We search among 9 films that contain oxygen for one with an ionisation energy of 7.377 eV. A difference of 0.100 eV is allowed. Each candidate is calculated in turn with LDA in GPAW. We did not relax the structures again. They had been relaxed with PBE before.

The band gap of every candidate is known from earlier calculations. Here they are.

| candidate | crystal structure | film | band gap (eV) |
|---|---|---|---|
| BeO(100) | P4_2/mnm | 9.3 Å | 6.55 |
| SiO2(110) | rutile | 15.0 Å | 3.79 |
| ZrHfO4(010) | P2_1/m | 5.4 Å | 2.93 |
| LiNbO2(11-20) | P6_3/mmc | 7.3 Å | 0.34 |
| Si2P2O(010) | Cmc2_1 | 12.7 Å | 0.99 |
| MgTi2O5(001) | Cmcm | 15.2 Å | 1.97 |
| Pb2O3(010) | P2_1/c | 8.6 Å | 0.90 |
| Zr2SO3(010) | – | 10 Å, S at the surface | 2.09 |
| GeO2(0001) | P3_221 | 7.7 Å | 2.51 |

Earlier results hold a useful hint for films that contain oxygen. Those with a larger band gap tend to have a higher ionisation energy. So the band gap guides the search.

We start with LiNbO2(11-20). The result is 3.370 eV. This is too low. So we pick a crystal with a larger band gap: SiO2(110), with 3.79 eV. It gives 8.218 eV. Linear estimate puts the band gap at about 3.19 eV, so ZrHfO4(010) (2.93 eV) is next. It gives 5.888 eV. No crystal was found. The wanted band gap lies between 2.93 eV and 3.79 eV, judging by the results and the rule that guided the search. The untried candidates all fall outside this range. The closest was SiO2(110), with 8.218 eV.